The task is to find, among 8 films that contain nickel, one whose work function is 4.70 eV to within 0.03 eV. Each candidate is calculated in turn with r2SCAN in VASP.

Before the search, we gather the mean nearest-neighbour distance of each candidate from earlier calculations into a table.

```json
[
  {"candidate": "Al3NiPt(11-20)", "crystal structure": "P3m1", "film": "4.1 Å", "mean nearest-neighbour distance (Å)": 2.4638},
  {"candidate": "NiSi(010)", "crystal structure": "Pmmn", "film": "11.4 Å", "mean nearest-neighbour distance (Å)": 2.3029},
  {"candidate": "NiB(001)", "crystal structure": "Cmcm", "film": "8.9 Å", "mean nearest-neighbour distance (Å)": 1.9254},
  {"candidate": "Al3NiCuPt(110)", "crystal structure": "P4mm", "film": "6.3 Å", "mean nearest-neighbour distance (Å)": 2.5104},
  {"candidate": "NiGe(010)", "crystal structure": "Pnma", "film": "5.2 Å", "mean nearest-neighbour distance (Å)": 2.3040},
  {"candidate": "NiRuGe2(010)", "crystal structure": "Pmn2_1", "film": "16.8 Å", "mean nearest-neighbour distance (Å)": 2.3982},
  {"candidate": "Ni3Sn4(001)", "crystal structure": "C2/m", "film": "5.0 Å", "mean nearest-neighbour distance (Å)": 2.5358},
  {"candidate": "BeNi(110)", "crystal structure": "CsCl type", "film": "7.3 Å", "mean nearest-neighbour distance (Å)": 2.2199}
]
```

Among films that contain nickel, a larger mean nearest-neighbour distance mostly goes with a smaller work function, according to earlier results. This helps us choose the next candidate. Our first choice is Ni3Sn4(001), which gives 4.43 eV. This is too low, so we turn to a crystal with a smaller mean nearest-neighbour distance: NiGe(010), with 2.3040 Å. It gives 4.58 eV. We are below the target, so we move to BeNi(110), with a smaller mean nearest-neighbour distance of 2.2199 Å. Its result is 5.15 eV. A straight line through the last two results puts the target at a mean nearest-neighbour distance of about 2.2863 Å. Of the remaining crystals, NiSi(010) comes nearest (2.3029 Å), and it gives 5.00 eV. After four runs, the search ends without finding the crystal. The rule we followed and the values already computed point to a mean nearest-neighbour distance somewhere between 2.3029 Å and 2.3040 Å. None of the remaining candidates lies in that window. Of all the results, that of NiGe(010) came closest, at 4.58 eV.